Among 9 crystals of four elements, we look for one whose minimum direct gap comes to 2.6 eV, allowing 0.1 eV. The minimum direct gap is obtained with r2SCAN in VASP, candidate by candidate. The crystal structures had been relaxed beforehand with PBEsol. For every candidate the mean atomic mass is known in advance. The values are given below.

```
candidate    structure  mean atomic mass (u)
ScAlInN3          Imm2                 38.13
LuYAl2O6           R32                 41.38
NaInW2O8            P2                 52.79
Cs2Sn2I3Cl3      P-4m2                 99.03
MgCd3Se2S2        Amm2                 72.95
Cs2TiAg2S4    P4_2/mcm                 73.07
Ba2AuClO2         R-3m                 89.85
LuScNi2Sb2         R3m                 96.81
ScInCu2O4         P2/m                 43.86
```

Earlier results for crystals of four elements show that those with a higher mean atomic mass mostly have a smaller minimum direct gap. This trend guides the choice of candidates. For ScInCu2O4, the first candidate, the calculation gives 1.8 eV. The result lies below the target. The next candidate therefore has a lower mean atomic mass, namely ScAlInN3 at 38.13 u, and gives 2.6 eV. This crystal is the one sought, and the search ends after two runs.